# Step by step: choosing the strain along [110] under uniaxial stress for a wanted mean nearest-neighbour distance in AlSn2 (I4/mmm)

Here we want to know what strain along [110] under uniaxial stress brings the mean nearest-neighbour distance of AlSn2 (I4/mmm) to 3.0016 Å, within a tolerance of 0.0040 Å. Each step is a calculation with PBE using VASP. In this tutorial, the only settings we can run are -4.5, -3, -1.5 and 0 %.

The first calculation, at 0 %, gives 3.0609 Å. So far the value is too high. Since stretching a crystal usually moves its atoms apart, the next setting should lie on the side this points to, so we try -3 %. It gives 3.0014 Å. That is within the tolerance of the target, so the search is finished. If we interpolate between the runs, the setting for exactly 3.0016 Å comes out at about -2.99 %.